For Mg2CdPI2Cl (P4/mmm), the goal is a volume per atom of 26.777 Å³ within 0.030 Å³, and PBE calculations in VASP 6.6.1 are used to find the strain along [001] under uniaxial stress that achieves it. Only the settings -2, -1, 0, +1 and +2 % were available for the calculations, and any answer must be drawn from them.

The search opens with a run at −1 %, which gives 26.839 Å³. The value so far was too high. Because stretching a crystal usually gives it more volume, the next run used −2 %, which gave 26.680 Å³. No setting reached the target. The neighbouring settings −2 % and −1 % bracket 26.777 Å³, but neither result falls within the tolerance. The closer of the two is −1 %, at 26.839 Å³, and a straight line between the two results reaches the target at about −1.4 %.